Here we search for one setting. What strain along [010] under uniaxial stress brings the mean nearest-neighbour distance of TiWO4 (Cmmm) to 1.9787 Å? We accept any result within 0.0007 Å. The runs use UPET 0.3.1 with PET-MAD-S 1.6. Keep in mind that we cannot pick any setting we like. Runs exist for 0, +1, +2 and +3 % and nothing else.

First try: 0 %. This gives 1.9621 Å. Physics tells us that stretching a crystal usually moves its atoms apart. The value is too low, so we step to +2 %. The result is 1.9766 Å. The last step went the right way, but not far enough. So we go further, to +3 %. It gives 1.9783 Å. This is within the tolerance, and the search ends. In total we made three runs.